## Dependence of the volume per atom of NiAuSi4 (P4/mmm) on pressure

For NiAuSi4 (P4/mmm), the pressure is sought at which the volume per atom comes to 15.024 Å³, with a tolerance of 0.030 Å³. The runs are PBEsol calculations performed in VASP. The set of settings at which runs are possible is limited to 0, 1.5, 3, 4.5 and 6 GPa.

The first run, at 0 GPa, gives 15.339 Å³.

The current value is too high. It is known that pressure lowers the volume per atom. The search therefore moves to 1.5 GPa, which yields 15.170 Å³.

The straight line through the two most recent results meets the target at roughly 2.8 GPa. At 3 GPa, the nearest setting that can be used, the calculation gives 15.011 Å³.

This run satisfies the target of 15.024 Å³: 3 GPa gives 15.011 Å³. The search required three runs.